**Target volume per atom of Zn (hcp): search over strain along [0001] under uniaxial stress**

Sought: the strain along [0001] under uniaxial stress that gives Zn (hcp) a volume per atom of 14.10 Å³, within 0.02 Å³. All runs were made with PBEsol in the unnamed code. No settings other than -2, -1, 0, +1 and +2 % were considered in the calculations.

The value obtained in the first run, at 0 %, is 14.14 Å³. The next run used -2 %, which gave 13.96 Å³. This setting was chosen on the side indicated by physics, since stretching a crystal usually gives it more volume and the preceding value was too high.

The results at -2 % and 0 % bracket the target. A run at -1 %, in between, gives 14.04 Å³. No setting met the tolerance. The target 14.10 Å³ lies between the results for the neighbouring settings -1 % and 0 %, but neither result falls within the tolerance. The closest result, 14.14 Å³, was obtained with 0 %. A linear interpolation between the two results reaches the target at about -0.4 %.